### Target in-plane stress of NbAs (I4_1md): scan over biaxial strain in the (001) plane

Calculations with PBE in CP2K were run for NbAs (I4_1md) to find the biaxial strain in the (001) plane giving an in-plane stress of 3.41 GPa, within 0.70 GPa. Only the settings -2.4, -1.2, +1.2 and +2.4 % were accessible to the calculations.

The search began with a run at −1.2 % and a result of −3.61 GPa. So far the value had been too low. It is established that more stretching needs more tensile stress, so +2.4 % was chosen for the next run, and it gave 6.64 GPa. The last two runs, joined by a straight line, pointed to about +1.3 %. The next run was therefore made at +1.2 %, the nearest available setting, and gave 3.20 GPa. That met the target: at +1.2 %, the result was 3.20 GPa, after three runs in total.